The aim is to identify, among 11 crystals of space group Pmmm, a crystal with a shear modulus within 3 GPa of 62 GPa. The shear modulus is obtained with MACE-MPA-0 in MACE for a single candidate at a time. Earlier calculations provide the mean nearest-neighbour distance for every candidate. These values are given in the following table.

```
candidate,mean nearest-neighbour distance (Å)
MnCo3Pd2Pt2,2.61
MnCoPdPt,2.69
Hf4AlGaPt2,2.91
AlFe2Cu,2.51
Ba3SrBiSb,3.60
TiNb3O8,2.02
CoNiPdPt,2.65
NiPtRu2,2.56
Ni2CuSn,2.63
ScNbB4,2.02
NiCuPdSn,2.68
```

The selection is guided by a trend found earlier for crystals of space group Pmmm: those with a larger mean nearest-neighbour distance tend to have a lower shear modulus. The first candidate is NiCuPdSn, for which the shear modulus comes out as 55 GPa. As the result falls short of the target, the next candidate should have a smaller mean nearest-neighbour distance. Ni2CuSn, with 2.63 Å, gives 62 GPa. This value agrees with the target of 62 GPa within the tolerance, so this crystal is the one sought.